# Finding the biaxial strain in the (0001) plane that gives WSe2 (P6_3/mmc) a wanted density

We want the density of WSe2 (P6_3/mmc) to be 9.618 g/cm³, within 0.030 g/cm³, and vary the biaxial strain in the (0001) plane to get there. The calculations use r2SCAN+D3(BJ)-ATM in the unnamed code. Possible runs are restricted to the settings -3.6, -2.4, -1.2 and 0 %.

Starting at 0 %, the value comes out as 9.087 g/cm³. Current value: too low. Because stretching a crystal usually lowers its density, the search moves toward -1.2 %. Result: 9.259 g/cm³.

Drawing a straight line through the last two points puts the target near -3.7 %. We run at -3.6 %, the closest setting, and get 9.621 g/cm³. The result falls within the tolerance. No further runs are needed.